The biaxial strain in the (100) plane at which the density of B3PN2 (I-4m2) reaches 3.438 g/cm³, within 0.010 g/cm³, was determined from PBEsol calculations performed with Quantum ESPRESSO. Runs can be performed only at the settings -2, -1, 0, +1 and +2 %, and no intermediate values are accessible.

At 0 %, a value of 3.329 g/cm³ was obtained. The value obtained so far was too low. Since stretching a crystal usually lowers its density, the search moved to -1 %, which gave 3.386 g/cm³.

A straight line through the last two runs reaches the target at about -1.9 %. The nearest available setting, -2 %, gave 3.443 g/cm³. This result agrees with the target within the tolerance, so that no further runs were required.